**Finding the share of F replaced by Cl at which NaF (rock salt) reaches a target bulk modulus**

Calculations at the PBE level in GPAW were used to locate the share of F replaced by Cl at which NaF (rock salt) attains a bulk modulus of 39.3 GPa, to within 2.0 GPa. Runs can be carried out only at 0, 25, 50, 75 and 100 %, with no intermediate settings.

We began at 50 %, which yields 30.0 GPa.

The result lies below the target. Because the direction of change is not yet known, a second run at 0 % was performed, which gives 45.7 GPa.

From a straight line through the last two points, the target should lie at roughly 20 %. The run at 25 %, the nearest setting available, yields 35.4 GPa.

The target of 39.3 GPa lies between the results for the neighbouring settings 0 % and 25 %, but neither result is within the tolerance. The closer of the two is 25 %, with 35.4 GPa, and a straight line between the two results reaches the target at about 16 %.